Using PySCF 2.15.1 with LDA, we search for the strain along [0001] under uniaxial stress that gives MoSeS (P-3m1) a band gap of 0.60 eV, accepting any result within 0.01 eV of this value. The structures used here were not relaxed in the present calculations but had previously been relaxed with PBE+D3(BJ). Only the settings 0, +1.5, +3 and +4.5 % are admissible in the runs, which means that the search proceeds over these values alone.

We begin at 0 %, where the calculation yields 0.51 eV. With the first run placed at the outermost setting and its result below the target, every remaining candidate lies on one side. The next step is +1.5 %, and it gives 0.60 eV. That is close enough to the target, so the search stops at this point, having taken two runs.